For AlGaCu2O4 (P2/m), I need the pressure that brings the lattice parameter b to 2.8879 Å, within 0.0030 Å. The runs use MACE-MPA-0+D3(BJ) in MACE. Runs are possible at 0, 2.5, 5, 7.5 and 10 GPa only.

I start at 0 GPa. It gives 2.9264 Å. Current result: too high. Because pressure usually shortens the lattice parameters, the next setting is 5 GPa. It gives 2.8894 Å. That is within the tolerance, so I stop here.